Which of these 9 crystals of two elements reaches a volume per atom of 26.01 Å³? A miss of up to 1.00 Å³ is allowed. We compute the volume per atom of one candidate after another, using PET-MAD-S 1.6+D3(BJ) in UPET 0.3.1. The mean atomic mass is already known for every candidate. It is listed below.

```
candidate            mean atomic mass (u)
SiC (zinc blende)                    20.0
B6P (R-3m)                           13.7
K2Se (antifluorite)                  52.4
BaS (zinc blende)                    84.7
SnO2 (I4_1/amd)                      50.2
InP (R-3m)                           72.9
PbI2 (CdI2 type)                    153.7
ZnO (P4_2/mnm)                       40.7
InSe (C2/m)                          96.9
```

Earlier results for crystals of two elements show a pattern. Those with a higher mean atomic mass mostly have a larger volume per atom. This guides our choice. The first candidate is ZnO. Its volume per atom comes out at 12.18 Å³. Too low. The next candidate should have a higher mean atomic mass. We take InP (72.9 u), which gives 25.39 Å³. That matches 26.01 Å³. The search ends after two runs.